### Searching among phosphorus-doped crystals that contain sulfur for a wanted maximum gap near the Fermi level

My aim was to find a crystal among 12 phosphorus-doped crystals that contain sulfur with a maximum gap near the Fermi level of 1.00 eV, allowing a deviation of 0.01 eV. Each candidate was calculated separately with PBE+D3(BJ) in the unnamed plane-wave code.

For each candidate, the distance to the site's neighbours is known from earlier calculations, as shown in the following table.

| candidate | crystal structure | defect | mean distance to neighbours (Å) |
|---|---|---|---|
| WMoSe2S2 | Cm | P-doped, cell of 36 atoms | 2.427 |
| MoSeS | R3m | P-doped, −3% biaxial strain in the (0001) plane, cell of 36 atoms | 2.401 |
| SnSeS | P3m1 | P-doped, cell of 27 atoms | 2.633 |
| HfSeS | P3m1 | P-doped, +1.5% biaxial strain in the (0001) plane, cell of 27 atoms | 2.554 |
| Hf2Sn2Se3S5 | Cm | P-doped, cell of 24 atoms | 2.561 |
| Mo3TeSeS4 | Cm | P-doped, cell of 45 atoms | 2.412 |
| GaS | P6_3mc | P-doped, cell of 48 atoms | 2.304 |
| W2SeS3 | P3m1 | P-doped, cell of 24 atoms | 2.425 |
| WMoSe3S | Cm | P-doped, cell of 24 atoms | 2.418 |
| WMoS4 | P-3m1 | P-doped, cell of 48 atoms | 2.415 |
| ZrS2 | CdI2 type | P-doped, cell of 27 atoms | 2.582 |
| W4SeS7 | P3m1 | P-doped, cell of 48 atoms | 2.411 |

Earlier results for phosphorus-doped crystals that contain sulfur show that those with a larger distance to the site's neighbours mostly have a smaller maximum gap near the Fermi level. I used this to guide my choice. I began the search with P-doped SnSeS and obtained 0.34 eV. Since the result was below the target, I moved to a smaller distance to the site's neighbours and tried P-doped GaS (2.304 Å), which gave 1.00 eV. That meets the target of 1.00 eV within the tolerance, so this is the crystal I wanted, found after two runs.